## Locating the share of Se replaced by S at which CdSe (zinc blende) attains a target band gap

This search seeks the share of Se replaced by S for which CdSe (zinc blende) has a band gap of 0.774 eV, with a tolerance of 0.030 eV. Each run is a PBEsol calculation performed in the unnamed plane-wave code. Calculations are available only at the following settings: 0, 33.3, 66.7, 83.3 and 100 %.

The search begins at 100 %, where the result is 1.012 eV. The initial calculation was made at an extreme setting and produced a value above the target. This leaves only settings on one side, and the search proceeds to 66.7 %, for which the result is 0.767 eV. This agrees with the target of 0.774 eV within the tolerance, and the search ends after two runs.